## Matching a target density among crystals that contain tungsten

The search looked for a density of 9.5 g/cm³, within 0.3 g/cm³, among 10 crystals that contain tungsten. Each candidate was calculated in turn in VASP at the PBE+rVV10L level.

Below, the already known mean atomic mass is listed for every candidate.

| candidate | structure | mean atomic mass (u) |
|---|---|---|
| ZrW2 | cubic Laves | 152.97 |
| WTe2 | P6_3/mmc | 146.35 |
| NbV2WGe8 | Pmmm | 79.97 |
| Ta3Pt5W2 | P4/mmm | 188.59 |
| Cd2WMoO8 | P2 | 52.72 |
| ReWTe2Se2 | P3m1 | 130.53 |
| WMoSe4 | P-6m2 | 99.28 |
| TaW2Mo | P4/mmm | 161.15 |
| VWN2 | Pmm2 | 65.70 |
| HfWO4 | P4/mmm | 71.05 |

Among crystals that contain tungsten, a higher mean atomic mass had mostly gone with a higher density in earlier results. The choice was guided by this.

The first candidate was NbV2WGe8, whose density came out as 8.6 g/cm³.

A candidate with a higher mean atomic mass was needed because the result was too low. WMoSe4, with 99.28 u, gave 7.9 g/cm³.

The value for WMoSe4 ran against the rule of thumb. The mean atomic mass was therefore not the only factor. A candidate with a higher mean atomic mass was needed because the result was too low. ReWTe2Se2, with 130.53 u, gave 9.5 g/cm³.

As this crystal met the target of 9.5 g/cm³, it was taken as the result of the search.